For MgCdTeS (P3m1), the question is which biaxial strain in the (0001) plane brings the density to 4.169 g/cm³ within 0.006 g/cm³. Calculations with PBE+D3(BJ) in SIESTA were used to find out. For this part of the report, the only settings that could be modelled were 0, +1, +2 and +3 %.

The first run, at 0 %, gives 4.253 g/cm³. It is known that stretching a crystal usually lowers its density. As the result up to this point was too high, this pointed towards +1 %, which gave 4.209 g/cm³.

A linear estimate from the last two runs puts the target at roughly +1.9 %, so the next run was at +2 %, the closest setting available. It gives 4.168 g/cm³. The result is within the tolerance of the target, so the search finished after three runs.